Our task is to find the biaxial strain in the (001) plane for which the minimum direct gap of AlIn5As2P4 (Cm) comes to 0.47 eV, allowing a deviation of 0.01 eV. The calculations are done with PBEsol in GPAW. Keep in mind that the search is limited to the settings 0, +1, +2 and +3 %, because runs can only be carried out at these.

A first run at +3 % returns 0.20 eV. We started at the edge of the range of settings. That result was too low, which left only the settings on one side as candidates. Of these, +2 % came next, with a result of 0.27 eV. The last two runs define a straight line, and it meets the target at about -0.9 %. Since 0 % is the nearest setting we can use, we run there and find 0.47 eV. This meets the target within the tolerance, and the search stops here. All together, three runs were made.